# Band gap screening across crystals that contain zinc

Among 14 crystals that contain zinc, a crystal with a band gap of 3.127 eV ± 0.100 eV is sought. Candidates are calculated one by one with HSE06@PBE in GPAW 26.7.0. The crystal structures were relaxed beforehand with PBEsol. Candidates and their known mean atomic mass:

```
candidate          mean atomic mass (u)
ZnCd3SeS3 (Ima2)                     72
Mg5Zn3O8 (I4/mmm)                    28
Zn4SiGeO8 (P3m1)                     35
ZnGeO2 (Cmc2_1)                      43
CaZn3O4 (P-43m)                      38
NaZnP (P4/nmm)                       40
Zn2SiSnN4 (Pc)                       42
ZnCdSe4 (P2_1/c)                     82
ZnCd7S8 (P3m1)                       69
Zn3CdSe4 (Pm)                        78
Zn3CdTeS3 (R3m)                      67
ZnHgS2 (R3m)                         83
Zn3HgTe4 (Amm2)                     113
Mg3ZnO4 (P-6m2)                      25
```

Among crystals that contain zinc, a higher mean atomic mass mostly goes with a smaller band gap, according to earlier results. The choice of the next candidate follows this trend.

1. First, NaZnP is calculated, giving 1.715 eV.
2. The value is below the target. The next candidate, Mg3ZnO4, has a lower mean atomic mass (25 u) and gives 4.150 eV.
3. The straight line through the two latest results reaches the target near a mean atomic mass of 31 u. The nearest candidate left is Mg5Zn3O8, at 28 u, which gives 3.935 eV.
4. The value is above the target. The next candidate, CaZn3O4, has a higher mean atomic mass (38 u) and gives 3.177 eV.

This is within the tolerance of the target, so this crystal is the one sought.